Goal: find which of 11 crystals of two elements has a volume per atom of 16.7 Å³, within 0.7 Å³. We calculate the volume per atom one candidate at a time with r2SCAN+rVV10 in VASP. The mean atomic mass is already known for every candidate:

```
candidate,mean atomic mass (u)
ScPd3 (Cu3Au type),91.1
LiCl (rock salt),21.2
Te2C (Pbcn),89.1
TiSe (WC type),63.4
GaAs (wurtzite),72.3
NbO (Pm-3m),54.5
CuO (P4/nmm),39.8
SbAs (P4/mmm),98.3
ScAs (rock salt),59.9
HoN (rock salt),89.5
HfTe2 (CdI2 type),144.6
```

For crystals of two elements, earlier results link a higher mean atomic mass to a larger volume per atom in most cases. That guides which candidate comes next.

1. The calculation for SbAs, our first pick, gives 24.6 Å³.
2. Since the value is too high, we try ScAs, which has a lower mean atomic mass (59.9 u). Result: 20.4 Å³.
3. From the last two results, a straight line places the target at a mean atomic mass of about 26.1 u. LiCl, with 21.2 u, lies closest and yields 16.3 Å³.

This is the crystal we want, and the search ends.